Task: find the biaxial strain in the (0001) plane at which ZrTiPb2O6 (R3m) has a minimum direct gap of 2.68 eV, within 0.01 eV. The runs use LDA in CP2K. The choice of setting is limited to -1.6, -0.8, 0, +0.8 and +1.6 %.

The calculation at −0.8 % comes first. It gives 2.73 eV.

This is above the target. With only one run, the direction is unclear. So we also run at 0 %. The result is 2.68 eV.

That is close enough. The search took two runs.